The question addressed is which of 11 crystals of space group C2 has a formation energy of −0.5693 eV/atom, within 0.0900 eV/atom. The formation energy is calculated one candidate at a time with PBEsol in GPAW 26.7.0. Known values of the mean atomic mass are available for every candidate, as listed here.

| candidate | mean atomic mass (u) |
|---|---|
| Ga2Ag2TeSe3 | 90 |
| In4B2Sb3As3 | 89 |
| ZnGe2SnO7 | 40 |
| LaYTaNbO8 | 52 |
| TiTaSi3Ge | 64 |
| KInP2O7 | 30 |
| AlGa3InAs5 | 73 |
| TiSi2SnO8 | 29 |
| HfTiSi2Ge2 | 71 |
| Hf3Si2Ge2SnO16 | 46 |
| BPO4 | 18 |

Among crystals of space group C2, a higher mean atomic mass has mostly been found together with a higher formation energy in earlier results. The choice of the next candidate is guided by this.

1. A first calculation was made for In4B2Sb3As3, giving 0.0918 eV/atom.
2. That is too high, so the next candidate should have a lower mean atomic mass: AlGa3InAs5, with a mean atomic mass of 73 u. It gives −0.3022 eV/atom.
3. A linear estimate from the last two results places the target near a mean atomic mass of 62 u. The closest remaining candidate is TiTaSi3Ge, at 64 u, for which −0.5518 eV/atom was obtained.

Since this crystal meets the target, it is taken as the result of the search, which required three runs.